The question is which share of K replaced by Li brings the volume per atom of K (bcc) to 20.5 Å³, within 2.0 Å³. Calculations with PBEsol in GPAW answer it. Runs are available only at 25, 50, 75 and 100 %.

Starting at 75 %, the calculation gives 32.0 Å³. Too high. With one run the direction is unknown, so a second run is made at 50 %: 44.2 Å³. By a linear estimate the target lies at about 99 %. The next run is at the nearest available setting, 100 %: 20.4 Å³. The target is 20.5 Å³, and this result is within tolerance. The search ends after three runs.